Which of 8 crystals that contain aluminium has an effective hole mass of 0.950 mₑ, within 0.030 mₑ? We calculate the effective hole mass one candidate at a time with HSE06 in the unnamed code.

Here is the minimum direct gap of each candidate, as found in earlier calculations.

```json
[
  {"candidate": "AlGaIn2Sb4", "structure": "R3m", "minimum direct gap (eV)": 0.4},
  {"candidate": "Zn2AlAgTe4", "structure": "I-42m", "minimum direct gap (eV)": 2.0},
  {"candidate": "Al4GaN5", "structure": "R-3m", "minimum direct gap (eV)": 5.7},
  {"candidate": "Al5Sb3P2", "structure": "R3m", "minimum direct gap (eV)": 1.0},
  {"candidate": "AlGaS5", "structure": "I-4", "minimum direct gap (eV)": 3.0},
  {"candidate": "AlGa3Sb3P", "structure": "Pmm2", "minimum direct gap (eV)": 0.9},
  {"candidate": "Li3AlGa2O6", "structure": "P-31m", "minimum direct gap (eV)": 6.7},
  {"candidate": "Al2In3P5", "structure": "R3m", "minimum direct gap (eV)": 2.0}
]
```

In earlier results for crystals that contain aluminium, minimum direct gap and effective hole mass mostly rise together: a larger minimum direct gap tends to mean a larger effective hole mass.

The search begins with Al5Sb3P2, which gives 0.253 mₑ. Too low. We move to Al4GaN5, whose minimum direct gap is larger at 5.7 eV, and get 0.953 mₑ. That lies close enough to 0.950 mₑ, so this is the crystal the search was meant to find.